Finding a crystal with a given minimum optical phonon frequency among crystals of space group I-42m

There are 8 crystals of space group I-42m to choose from. We want a minimum optical phonon frequency of 50.0 cm⁻¹, with a tolerance of 3.0 cm⁻¹. GPAW computes one candidate at a time with PBE. The table below lists the known mean atomic mass of each candidate.

| candidate | mean atomic mass (u) |
|---|---|
| KAg2PS4 | 51.76 |
| NiSi3P4 | 33.36 |
| Li3PS4 | 22.50 |
| GaCd2CuS4 | 60.79 |
| KTaAg2S4 | 70.50 |
| Li3PSe4 | 45.96 |
| KNa2PS4 | 30.54 |
| Ca2GaCuSe4 | 66.16 |

Earlier results for crystals of space group I-42m show a pattern. Those with a higher mean atomic mass mostly have a lower minimum optical phonon frequency. This guides the choice.

We start with KTaAg2S4. The result is 29.1 cm⁻¹. The value falls short of the target. We pick a lower mean atomic mass. GaCd2CuS4 has 60.79 u and yields 62.8 cm⁻¹. The last two results define a straight line. It reaches the target at a mean atomic mass of roughly 64.48 u. The nearest candidate left is Ca2GaCuSe4, at 66.16 u, which gives 50.0 cm⁻¹. This matches the target of 50.0 cm⁻¹. The crystal sought is found after three runs.